This section looks for a crystal among 14 crystals that contain aluminium whose Debye temperature is 396.48 K, within 10.00 K. Candidates are calculated one after another with LDA in CP2K.

From earlier calculations, the candidates have the following values of the mean nearest-neighbour distance.

```
candidate,mean nearest-neighbour distance (Å)
AlInS3 (P6_3/mmc),2.40
Al3SbAs2 (I-4m2),2.49
ScAlP2 (P3m1),2.39
InAlSb2 (P3m1),2.68
AlGa2As2N (P3m1),2.18
Al3AsP2 (I-4m2),2.37
Al3GaSb2As2 (Cmm2),2.51
AlGaInN3 (P3m1),1.94
LaAlGa (P-6m2),2.75
Al6SbAs4P (C222),2.43
AlIn2Sb3 (P3m1),2.71
Al4Bi2SbAs (P-42m),2.57
Sc2AlN3 (P-3m1),2.13
GaAlSb2 (Pmn2_1),2.63
```

Among crystals that contain aluminium, a larger mean nearest-neighbour distance has mostly gone with a lower Debye temperature in earlier results, and the search uses this as a guide.

The first candidate is Al3AsP2, and its Debye temperature comes out as 484.97 K. The result exceeds the target. Moving to a larger mean nearest-neighbour distance, the next candidate is Al3SbAs2 (2.49 Å), which gives 353.42 K. By a linear estimate from the last two results, the target corresponds to a mean nearest-neighbour distance of about 2.45 Å. Among those left, Al6SbAs4P is nearest with 2.43 Å. It gives 390.02 K. With this result, the search has found its crystal.